This search covers 12 crystals of two elements. The aim is a Young's modulus of 317.5 GPa, within 10.0 GPa, calculated with r2SCAN+SOC in VASP 6.6.1, one crystal after another. The volumes per atom of the candidates come from earlier calculations and are listed below.

| candidate | structure | volume per atom (Å³) |
|---|---|---|
| TaAs | I4_1md | 17.41 |
| ScN | rock salt | 11.45 |
| Mg2Si | antifluorite | 21.12 |
| YPb3 | Cu3Au type | 28.72 |
| YSb | rock salt | 29.94 |
| TaP | I4_1md | 15.77 |
| AlF3 | ReO3 type | 11.59 |
| InAs | wurtzite | 28.47 |
| YBi | rock salt | 31.47 |
| TlCl | rock salt | 33.07 |
| YF3 | ReO3 type | 20.58 |
| Si3As4 | P-43m | 21.59 |

For crystals of two elements, earlier results link a larger volume per atom to a lower Young's modulus in most cases. That guides which candidate comes next.

We start with ScN and get 401.7 GPa. Too high. We pick TaP with a larger volume per atom of 15.77 Å³ and obtain 313.8 GPa. This crystal is the one the search looks for, so it stops here.